The task is to determine the biaxial strain in the (0001) plane that brings the band gap of NiCl2 (R-3m) to 0.833 eV within 0.005 eV. All runs use rev-vdW-DF2 in VASP. Calculations can be carried out for -2, -1, 0, +1 and +2 % only, and at no other setting.

The search starts at +2 %, which gives 0.853 eV.
Result of the first run, made at an extreme setting: too high. This leaves settings on one side only. 0 % is run next and gives 0.815 eV.
By a linear estimate, the target lies at about +0.9 %. Running at the nearest available setting, +1 %, gives 0.835 eV.
This is within tolerance of the target, and the search ends.